The task is to find which of 11 films that contain sulfur comes to an ionisation energy of 6.889 eV, allowing 0.080 eV. The candidates are calculated with HSE06 in VASP 6.6.1, one at a time. The crystal structures used here had been relaxed beforehand with a different method, PBEsol. From previous calculations, the band gap is known for all of the candidates. These values are collected in the table.

```
candidate          crystal structure                    film  band gap (eV)
GePbSeS(100)                  Pmn2_1                   6.1 Å            0.8
SnS(010)                        Pnma                   8.0 Å            1.7
NaBiS2(11-20)                      –  8 Å, Bi at the surface            2.5
Ge3Te2S(010)                      Cm                   4.0 Å            1.2
Cd2SeS(11-20)                   P3m1                   8.4 Å            2.7
Mg3Hg2SeS4(11-20)                R3m                   4.1 Å            3.0
Zn2SeS(100)                   Pmn2_1                   7.8 Å            3.6
ZnS(11-20)                  wurtzite                   7.6 Å            4.0
KHS(110)                      P2_1/m                   9.5 Å            4.2
In2CuPS2(100)                  I-4m2                   4.0 Å            1.9
CsSO2F(010)                     Pnma                  12.6 Å            5.9
```

The choice of candidates was guided by a trend seen in earlier results for films that contain sulfur: those with a larger band gap mostly have a higher ionisation energy.

For the first candidate, Mg3Hg2SeS4(11-20), the calculated ionisation energy is 6.377 eV. The result lies below the target, so ZnS(11-20) is tried next, as its band gap is larger (4.0 eV). It gives 6.914 eV. This matches the target of 6.889 eV within the tolerance, so the search among the crystals ends here.